Progress on screening crystals of two elements by maximum zone-centre phonon frequency without LO shift

Among 12 crystals of two elements, we are looking for a maximum zone-centre phonon frequency without LO shift of 589.1 cm⁻¹, within 10.0 cm⁻¹, calculating one candidate after another with N12 in VASP.

From previous calculations we know the mean nearest-neighbour distance for every candidate. Here they are:

```
candidate    structure  mean nearest-neighbour distance (Å)
GaSb       zinc blende                                2.649
InAs       zinc blende                                2.633
CaO          rock salt                                2.378
VSe2            rutile                                2.389
CdSe       zinc blende                                2.645
TaC          rock salt                                2.205
Cu3Pd           I4/mmm                                2.593
Nb2Mo3          I4/mmm                                2.734
PbSe         rock salt                                3.072
NbAs            I4_1md                                2.579
SrS2              Immm                                2.395
Au3Pd           I4/mmm                                2.852
```

Earlier results for crystals of two elements show that those with a larger mean nearest-neighbour distance mostly have a lower maximum zone-centre phonon frequency without LO shift. We use this to guide the choice.

1. Starting with CdSe, we get a maximum zone-centre phonon frequency without LO shift of 161.4 cm⁻¹.
2. Since we fell short, the next candidate is TaC, whose mean nearest-neighbour distance is smaller at 2.205 Å. It comes out at 593.3 cm⁻¹.

With that, we have found the crystal we wanted, and no further candidates need checking.